### Which of the crystals of space group P-43m has the required mean nearest-neighbour distance

The problem is to find which of 13 crystals of space group P-43m has a mean nearest-neighbour distance of 2.6672 Å, within 0.0200 Å. The mean nearest-neighbour distance is calculated with r2SCAN in the unnamed plane-wave code, for one candidate at a time. The mean atomic mass of each candidate is already known and is listed below.

```
candidate	mean atomic mass (u)
Be4S3O	18.53
Hg3PbTe4	164.92
AlGa7Pt4	107.95
Li4Zn4AsP3	38.09
Zn4Cu4AsP3	56.96
Cu3AsSe4	72.68
GaIn3Sb4	112.65
Si4GeSn3	67.64
LaGd3Pt4Bi4	185.58
In4P3N	70.78
InAu4Pd7	137.30
Mg3As2P4	38.52
K7LiO4	28.72
```

Earlier results for crystals of space group P-43m show that those with a higher mean atomic mass mostly have a larger mean nearest-neighbour distance as well. This guides the choice of the next candidate.

1. The first candidate is AlGa7Pt4. Its mean nearest-neighbour distance comes out as 2.5595 Å.
2. Too low a value calls for a higher mean atomic mass. The next candidate is InAu4Pd7, at 137.30 u, and it yields 2.6584 Å.

This crystal is therefore the one sought, and the search ends here.